Which of 13 crystals that contain zinc has a maximum zone-centre phonon frequency without LO shift within 20.0 cm⁻¹ of 712.4 cm⁻¹? Candidates are calculated one by one with PBEsol in VASP 6.6.1.

The bulk modulus of each candidate is known from earlier calculations and is listed below.

| candidate | structure | bulk modulus (GPa) |
|---|---|---|
| ZnCdTe2 | R3m | 45 |
| Zn5Te4Se | R3m | 53 |
| CaZn3O4 | Amm2 | 110 |
| Zn3Se2S | I-4m2 | 69 |
| MgZn5S6 | Pmm2 | 75 |
| HfZn2GeO6 | R3 | 212 |
| Zn3CdO4 | Pmm2 | 133 |
| ZnSiO3 | Pnma | 264 |
| MgZn3S4 | P-43m | 72 |
| ScZn2Al3O8 | R-3m | 186 |
| TiZn3 | Cu3Au type | 115 |
| Zn3BeS4 | P-43m | 83 |
| ZnInPS | R3m | 68 |

To steer the search, the trend from earlier results for crystals that contain zinc is used. Where the bulk modulus is higher, the maximum zone-centre phonon frequency without LO shift is mostly higher as well.

The search starts with Zn3Se2S, which gives 294.8 cm⁻¹. The value falls short of the target, so the search moves to a higher bulk modulus. HfZn2GeO6, at 212 GPa, gives 750.9 cm⁻¹. Fitting a straight line to the last two points gives a target bulk modulus near 200 GPa. ScZn2Al3O8, with 186 GPa, is the nearest candidate left and gives 709.5 cm⁻¹. This crystal is the one that was looked for, and the search ends here.